The target is an effective electron mass of 1.76 mₑ, with a tolerance of 0.03 mₑ. There are 13 crystals of three elements to choose from. We calculate them one at a time, with PBEsol in ABINIT. The next table shows one known value per candidate. It is the band gap, taken from earlier calculations.

| candidate | structure | band gap (eV) |
|---|---|---|
| YInN2 | Pm | 0.973 |
| Ga2BP3 | P3m1 | 0.733 |
| NbInO4 | Cmmm | 2.039 |
| Ga5As4P | R3m | 0.608 |
| MgBeSe2 | P3m1 | 2.555 |
| Al7InN8 | P3m1 | 1.410 |
| YTaO4 | I4_1/a | 4.445 |
| CsRbSe3 | Cmc2_1 | 0.580 |
| MgZn3O4 | P-43m | 1.314 |
| MgZn4Se5 | R3m | 1.353 |
| Zr2HfO6 | Immm | 3.391 |
| Al3AsP2 | P3m1 | 1.228 |
| Sc5InN6 | P-6m2 | 1.050 |

Earlier results for crystals of three elements show a trend. Those with a larger band gap mostly have a larger effective electron mass. We use this to guide our choice. The first candidate is Ga5As4P. Its effective electron mass comes out as 0.04 mₑ. The value lies below the target. The next candidate should have a larger band gap. YTaO4 has 4.445 eV, and it gives 1.75 mₑ. Here we have found the crystal we were looking for. No more candidates need checking.